**Finding the biaxial strain in the (001) plane that gives Sc2SiGe (Amm2) a chosen density**

We look for the biaxial strain in the (001) plane at which the density of Sc2SiGe (Amm2) reaches 4.294 g/cm³ within 0.006 g/cm³, and answer this with PBEsol calculations in GPAW 26.7.0. Calculations are possible at -0.5, 0, +0.5 and +1 % and at no intermediate or further settings.

A first calculation at 0 % gives 4.370 g/cm³.

So far the result is too high, and stretching a crystal usually lowers its density. The search therefore continues with +0.5 % and obtains 4.333 g/cm³.

A straight line through the two latest results crosses the target near +1.03 %. We therefore calculate at +1 %, the nearest setting, and get 4.296 g/cm³.

With this value inside the tolerance, no further run is needed.